This section asks what biaxial strain in the (001) plane brings the volume per atom of Si4Sn (I-4m2) to 23.3 Å³. A tolerance of 0.1 Å³ applies, and the calculations use r2SCAN in VASP 6.6.1. Calculations are available only at -2, -1, 0, +1 and +2 %.

The first setting tried is -2 %. It gives 22.1 Å³. Because stretching a crystal usually gives it more volume, the search can respond to a value that is too low in a definite way. It continues with -1 %. That run gives 22.4 Å³.

A straight line through the last two runs reaches the target at about +2.0 %. The nearest available setting is +2 %, which gives 23.3 Å³. With this value the target is reached within the tolerance. The search is complete.

All runs discussed so far are collected in the following table, in the order of their execution.

| strain (%) | volume per atom (Å³) |
|---|---|
| -2 | 22.1 |
| -1 | 22.4 |
| 2 | 23.3 |